### Films that contain tungsten: selection by surface energy

Which of 14 films that contain tungsten has a surface energy of 1.9 J/m², within 0.1 J/m²? To answer this, the surface energy is calculated for one candidate at a time with r2SCAN in VASP 6.6.1. The following table lists the mean nearest-neighbour distance of each candidate, known from earlier calculations.

| candidate | crystal structure | film | mean nearest-neighbour distance (Å) |
|---|---|---|---|
| WSiC2(11-20) | R3m | 6.2 Å | 1.874 |
| WMoC2(11-20) | P-6m2 | 8.7 Å | 2.129 |
| W2MoSi4Ge2(010) | C2/m | 6.9 Å | 2.537 |
| TiWSi2(100) | Pmn2_1 | 6.0 Å | 2.448 |
| Sr2MgWO6(100) | I4/m | 11.0 Å | 2.007 |
| WN(11-20) | WC type | 5.7 Å | 2.106 |
| W3MoSi8(010) | Cmmm | 3.9 Å | 2.494 |
| W3Mo4(110) | C2/m | 12.9 Å | 2.645 |
| TaW6(10-10) | R-3 | 3.4 Å | 2.529 |
| W6C5(110) | C2/m | 8.7 Å | 2.022 |
| Ta2WMo2(010) | Fmmm | 6.9 Å | 2.721 |
| TaWMo(100) | Fmm2 | 7.9 Å | 2.616 |
| WP(001) | Pnma | 12.5 Å | 2.450 |
| HfWO4(100) | P4/nmm | 3.5 Å | 1.978 |

Among films that contain tungsten, a larger mean nearest-neighbour distance has mostly gone with a higher surface energy in earlier results. The choice of candidate follows this. Calculation begins with WP(001), which gives 2.3 J/m². Since the result exceeds the target, the next candidate is TiWSi2(100), with a smaller mean nearest-neighbour distance of 2.448 Å. Its result is 1.9 J/m². With this value inside the tolerance, the search is complete after two runs.